Finding the strain along [110] under uniaxial stress that gives Zr3HfO8 (P-4m2) a chosen volume per atom

For Zr3HfO8 (P-4m2), what strain along [110] under uniaxial stress gives a volume per atom of 11.210 Å³ within 0.008 Å³? Calculations with r2SCAN, done in VASP 6.6.1, will tell us. Keep in mind that the search is limited to the settings 0, +0.8, +1.6 and +2.4 %, because runs can only be carried out at these.

A first run at +1.6 % returns 11.325 Å³. The result so far is too high. Since stretching a crystal usually gives it more volume, the next setting should lie on the side that corrects this, so we ran +0.8 %, which gave 11.267 Å³. The last two runs define a straight line, and it meets the target at about +0.01 %. Since 0 % is the nearest setting we can use, we run there and find 11.213 Å³. The value is within the tolerance, which completes the search after three runs.

For reference, all of these runs are collected in the following table, in the order they were carried out.

| strain (%) | volume per atom (Å³) |
|---|---|
| 1.6 | 11.325 |
| 0.8 | 11.267 |
| 0 | 11.213 |